Finding the pressure that gives Mo (bcc) a chosen density

In this example we want to find the pressure at which the density of Mo (bcc) comes to 9.97 g/cm³, within 0.01 g/cm³. We answer this with calculations using LAK in VASP. Only 0, 1.5, 3 and 6 GPa are available as settings for the runs, and any answer must be chosen from among them.

The first run is made at 0 GPa and gives a value of 9.74 g/cm³. With a value that is too low, we can use what physics tells us to pick the next setting. In this case pressure raises the density, which points toward 3 GPa, and that setting gives 9.86 g/cm³.

Using a straight line through the last two points, we estimate that the target lies at about 5.8 GPa. The run at 6 GPa, the nearest available setting, yields 9.97 g/cm³. The result lies within the tolerance, which means the search is finished. Reaching 9.97 g/cm³ took three runs.